## Finding the biaxial strain in the (0001) plane at which NaS (P6_3/mmc) reaches a target density

Question: what biaxial strain in the (0001) plane gives NaS (P6_3/mmc) a density of 2.035 g/cm³, within 0.005 g/cm³? The runs below use r2SCAN as implemented in VASP. I can run calculations only at the following settings: 0, +1, +2 and +3 %.

At 0 %, the result is 2.101 g/cm³.

My current result is too high, and stretching a crystal usually lowers its density. I therefore chose +1 % and obtained 2.068 g/cm³.

Drawing a straight line through the last two results puts the target near +2.0 %. At +2 %, the nearest setting, I obtain 2.036 g/cm³.

The value is close enough to 2.035 g/cm³, so I end the search after three runs.